### Selecting from crystals of three elements by band gap

PBE0@PBE calculations in GPAW 26.7.0, one candidate at a time, are used to find which of 11 crystals of three elements has a band gap of 6.23 eV to within 0.20 eV. Before the calculations, each structure was relaxed using PBEsol. The mean atomic mass is already known for every candidate:

```
candidate	structure	mean atomic mass (u)
AlPO4	P2_1	20
BaZrO3	I4/mcm	55
Sr3P2O8	R-3m	35
ZnSiO3	Ibam	28
KMgSb	P6_3mc	62
Al3InO6	R3	29
SiCO4	Cc	17
Cd4TeS3	P-43m	84
CaCd2P2	P-3m1	65
Zn4Ga2O7	P6_3/mmc	39
K2SnO3	Pnma	41
```

Earlier results for crystals of three elements show that those with a higher mean atomic mass mostly have a smaller band gap. This guides the choice of the next candidate. Run 1, BaZrO3: 5.77 eV. Below target. Next is K2SnO3, with a lower mean atomic mass of 41 u: 4.73 eV. K2SnO3 does not follow the trend in mean atomic mass and moves away from the target. Proceeding with the remaining candidates. To bring the value up, Al3InO6 is chosen for its lower mean atomic mass (29 u). Result: 6.20 eV. That is within the tolerance around the target of 6.23 eV, so this crystal is the answer. The search took three runs.